Candidates are drawn from 8 crystals of four elements, and for each in turn the band gap is calculated with SOGGA11 in VASP. The aim is a value of 2.3 eV, within 0.1 eV. The mean atomic mass of each candidate is already known and is listed below.

```
candidate,mean atomic mass (u)
ZrWSiC (R3m),78.79
CaAlAsO (P6_3mc),39.50
CoNi2W2Si4 (P3m1),72.93
Mg2GeSnP4 (I-4),45.48
BaAlGaO4 (P6_3),42.58
Cd2SiSnP4 (I-4),61.94
TiWSiC (R3m),67.95
Be2GeSnP4 (I-4),41.66
```

The choice is guided by earlier results for crystals of four elements, in which a higher mean atomic mass is mostly accompanied by a smaller band gap.

The search begins with BaAlGaO4, which gives 4.5 eV. The value lies above the target, so TiWSiC, whose mean atomic mass of 67.95 u is higher, is calculated next, giving 0.0 eV. The result falls short of the target. The next candidate is therefore Mg2GeSnP4, whose mean atomic mass is lower at 45.48 u, and it yields 1.0 eV. Outcome: no match found. The results gathered, taken together with the rule that steered the search, place the mean atomic mass of the wanted crystal between 42.58 u and 45.48 u. No remaining candidate has a mean atomic mass in that interval. Closest result: Mg2GeSnP4, with 1.0 eV.